Out of 16 crystals that contain mercury, the goal is one with an elastic constant C12 of 52.93 GPa, within 1.00 GPa. Candidates are calculated one after another with PET-MAD-S 1.6 in UPET 0.3.1. Previous calculations have already provided the volume per atom of all candidates, as shown here:

```
candidate	structure	volume per atom (Å³)
Cd4HgSe5	I-4m2	29.039
Zn5HgTe4Se2	P3m1	27.645
Zn3Hg3Te4Se2	P3m1	29.880
LuCuHgAs2	P3m1	21.856
Hg4TeSe2S	P3m1	30.241
CdHgS2	P4/mmm	20.685
BeHgS2	P3m1	19.612
Cu2HgPbTe4	I-42m	31.391
Cd2HgTe2Se	P3m1	33.273
Mg3Hg2Se5	I-4m2	27.717
HgSe	zinc blende	29.814
CdHgTeS	P4/mmm	24.743
MgHgSe2	P-4m2	27.995
SrHgF3	R3c	18.976
Hg2PbP2	P-4m2	23.631
GaHgO2	P6_3/mmc	12.969
```

What helps in picking candidates is that, for crystals that contain mercury, earlier results mostly pair a larger volume per atom with a lower elastic constant C12.

Starting with SrHgF3, the result is 59.04 GPa. We are above the target, so I chose CdHgS2, which has a larger volume per atom (20.685 Å³). The calculation gives 51.98 GPa. So this crystal is the one, found after two runs.